At which pressure does the density of ScInN2 (P3m1) come to 5.91 g/cm³, within 0.04 g/cm³? Calculations with MACE-MPA-0 in MACE give the answer. Results can be looked up for the settings 0, 3, 6, 9 and 12 GPa, but not for any intermediate setting.

At 0 GPa, the first run gives 5.12 g/cm³. Given that the value is too low and that pressure raises the density, the appropriate next setting is 3 GPa. It yields 5.25 g/cm³. The value moved toward the target, though not far enough. A run further on, at 6 GPa, gives 5.38 g/cm³. Right direction, not far enough. The next run is at 9 GPa, which gives 5.79 g/cm³. That moved in the right direction but fell short, so we go on to 12 GPa and get 5.88 g/cm³. The result lies within the tolerance, and no further runs are needed.